To find which of 15 crystals of space group P6/mmm that contain boron has a volume per atom of 9.4 Å³ within 0.2 Å³, we run MACE-MPA-0 calculations in MACE 0.3.16, one candidate at a time. The candidates and their known mean atomic mass are as follows.

| candidate | mean atomic mass (u) |
|---|---|
| MnB2 | 26 |
| Y3ScB8 | 33 |
| LuCo4B | 70 |
| CeYIr6B4 | 119 |
| YZrCo6B4 | 48 |
| HfTiB4 | 45 |
| CeYNi6B4 | 52 |
| NdIr3B2 | 124 |
| HfB2 | 67 |
| MgB2 | 15 |
| LaDyRu6B4 | 79 |
| SrB2 | 36 |
| LaYRu6B4 | 73 |
| HfCo3B2 | 63 |
| MoB2 | 39 |

Among crystals of space group P6/mmm that contain boron, earlier results indicate that the mean atomic mass and the volume per atom tend to rise together. This is used to guide the choice. Starting with LaYRu6B4, the calculation gives 13.7 Å³. Since the result is above the target, the next candidate should have a lower mean atomic mass. We pick MgB2 (15 u), which gives 9.5 Å³. That settles it: this is the crystal the search set out to find.